## Selecting from crystals of space group P4/mmm that contain nitrogen by elastic constant C11

Our task is to find, among 9 crystals of space group P4/mmm that contain nitrogen, a crystal with an elastic constant C11 of 327.91 GPa, within 10.00 GPa. Each candidate is calculated in turn with PBEsol, using VASP.

From earlier calculations we already know the volume per atom of each candidate, as listed in the following table.

| candidate | volume per atom (Å³) |
|---|---|
| Mg3BN3 | 10.6 |
| Hf2CN | 11.8 |
| LuMgNO | 11.8 |
| CaMg2AsN | 16.9 |
| SrCa2AsN | 22.6 |
| Sc2GaInN4 | 11.3 |
| Y3InN4 | 13.9 |
| ScBN2 | 9.1 |
| YScN2 | 12.8 |

Since earlier results for crystals of space group P4/mmm that contain nitrogen mostly pair a larger volume per atom with a lower elastic constant C11, we can use the volume per atom to steer the search among these candidates.

Beginning with YScN2, we find an elastic constant C11 of 372.76 GPa. This is too high, so a crystal with a larger volume per atom is chosen next: CaMg2AsN, with a volume per atom of 16.9 Å³. It gives 168.08 GPa. By a linear estimate from the last two results, the target should lie at a volume per atom of about 13.7 Å³. The candidate left that comes nearest is Y3InN4, with 13.9 Å³, and its result is 325.94 GPa. The result lies close enough to the target of 327.91 GPa, and this crystal is therefore the one sought.